**Ti2SnPb3O9 (P4mm): adjusting biaxial strain in the (001) plane to obtain a required minimum direct gap**

For Ti2SnPb3O9 (P4mm), the question is which biaxial strain in the (001) plane yields a minimum direct gap of 2.502 eV, within 0.020 eV. The answer is sought through PBEsol calculations performed with VASP 6.6.1. Only the settings -1.5, -1, -0.5 and 0 % are accessible to the calculations.

At 0 %, the initial calculation yields 2.077 eV. An extreme setting was used for the first run, and the resulting value fell short of the target. The remaining settings all lie on one side of it. Of these, −1 % came next and gave 2.344 eV. A straight line through the last two runs reaches the target at about −1.59 %. The nearest available setting, −1.5 %, gives 2.505 eV. The value is sufficiently close to the target of 2.502 eV, and the search is complete after three runs.